Selecting from crystals that contain sulfur by volume per atom

The task is to find, among 10 crystals that contain sulfur, a crystal whose volume per atom is 26.1 Å³, with a tolerance of 0.5 Å³. Each candidate is calculated in turn using PBE in VASP. The candidates, with their known mean atomic mass, are listed in the following table.

| candidate | mean atomic mass (u) |
|---|---|
| Sn2SeS3 (P-4m2) | 68.76 |
| BeS2 (I-42d) | 24.38 |
| Mg4S (P-43m) | 25.86 |
| Be2S (P4/mmm) | 16.69 |
| Sb7S (Fm-3m) | 110.55 |
| Be3S (Cu3Au type) | 14.77 |
| BeCd3S4 (P4mm) | 59.31 |
| RuS2 (P6/mmm) | 55.06 |
| SiS4 (I-43m) | 31.27 |
| PtSO (P3m1) | 81.05 |

Since earlier results for crystals that contain sulfur show the volume per atom mostly to be larger when the mean atomic mass is higher, the candidates are chosen with this in mind. Starting with BeS2, we obtain a volume per atom of 15.8 Å³. The result is below the target. We therefore move to a higher mean atomic mass and take Sn2SeS3 (68.76 u), which gives 22.4 Å³. Since the value falls short of the target, the next candidate should have a higher mean atomic mass. This is PtSO, at 81.05 u, which yields 15.6 Å³. Contrary to the rule of thumb, PtSO takes us further from the target. Clearly mean atomic mass is not the only factor, and we continue. Since the value falls short of the target, the next candidate should have a higher mean atomic mass. This is Sb7S, at 110.55 u, which yields 26.3 Å³. The result fits the target, so this is the crystal in question. In all, four runs were made.